Using VASP 6.6.1 with r2SCAN+rVV10, we search for the share of S replaced by Se at which Mo4Te5S3 (Cm) has a lattice parameter b of 3.4557 Å, to within 0.0030 Å. Runs can be done at 0, 33.3, 66.7 and 100 %, but not at any setting in between or beyond.

At 66.7 %, the first result is 3.4361 Å.
That is too low, and one run does not show which way to go, so a second run is made at 0 %. It gives 3.4000 Å.
This took us further from the target, so we switch sides and run at 100 %. The result is 3.4549 Å.
That meets the target of 3.4557 Å. The search is complete after three runs.